We want the density of Zr4HfO10 (R-3m) to come to 7.176 g/cm³, within 0.009 g/cm³, by changing the biaxial strain in the (0001) plane. Calculations with PET-OMAD-S in UPET 0.3.1 show when it does. The choice is limited to -1, 0, +1 and +2 %, the only settings at which runs can be made.

The search begins at 0 %, which gives 7.236 g/cm³. The current value is too high. Since stretching a crystal usually lowers its density, we choose +1 %, and the result is 7.175 g/cm³. This meets the target within the tolerance, and the search ends. For exactly 7.176 g/cm³, interpolation between the runs gives about +0.98 %.